# Band gap of crystals of four elements: screening for a target value

Which of 10 crystals of four elements has a band gap of 1.279 eV, within 0.100 eV? The band gap is calculated with r2SCAN in VASP, one candidate at a time.

Candidates and their mean atomic masses, known in advance:

| candidate | structure | mean atomic mass (u) |
|---|---|---|
| Ni4CuAgSn2 | R-3m | 80.5 |
| Hg4PbTe4Se | R3m | 159.9 |
| Al3Ga2InN6 | P31m | 34.9 |
| ScAlIn2O6 | Cm | 39.8 |
| Ca2ZnWO6 | Fm-3m | 42.5 |
| NbIr2MoSi2 | Pmc2_1 | 104.9 |
| Sr2NiSeO6 | I4/m | 40.9 |
| ScZn2Se3F | P-6m2 | 61.7 |
| Al2Ga4As3P3 | P3m1 | 54.2 |
| Al3Ga4Sb3N4 | Cm | 55.8 |

Earlier results for crystals of four elements show that those with a higher mean atomic mass mostly have a smaller band gap. This trend, which holds for crystals of four elements, was used to guide the choice. Starting with NbIr2MoSi2, a band gap of 0.000 eV is obtained. The value falls short of the target. A lower mean atomic mass is chosen, that of ScZn2Se3F (61.7 u), giving 1.348 eV. With this result the search ends, since this crystal is the one being looked for.